This section asks what biaxial strain in the (001) plane brings the minimum direct gap of LaCuSeO (P4/nmm) to 1.328 eV. A tolerance of 0.005 eV applies, and the calculations use PBEsol in FLEUR MaX-R8.1. The accessible settings are limited to 0, +1, +2 and +3 %.

Starting at 0 %, the calculation returns 1.424 eV. The opening run, at an outermost setting, returned a value above the target. All remaining candidates lie on one side of it. The search continues with +1 %, which gives 1.398 eV. A linear estimate based on the two most recent runs gives about +3.7 %. The nearest setting available is +3 %, and the result there is 1.328 eV. This meets the target of 1.328 eV within the tolerance. Three runs were needed in total.